We look for the biaxial strain in the (0001) plane at which Al2GaAs2P (P3m1) has a minimum direct gap of 1.67 eV, within 0.03 eV. The runs use rSCAN in GPAW 26.7.0. The search is limited to 0, +0.75, +1.5 and +2.25 %. Runs at other settings are not possible.

The first run, at 0 %, gives 1.72 eV.
The first run used an end setting and gave a value that was too high. Only settings on one side remain. The next is +0.75 %, which gives 1.58 eV.
No setting meets the target. 0 % and +0.75 % are neighbours, and the target of 1.67 eV lies between their results. Neither is within the tolerance. The closest is 0 %, with 1.72 eV. A straight line between the two reaches 1.67 eV at about +0.27 %.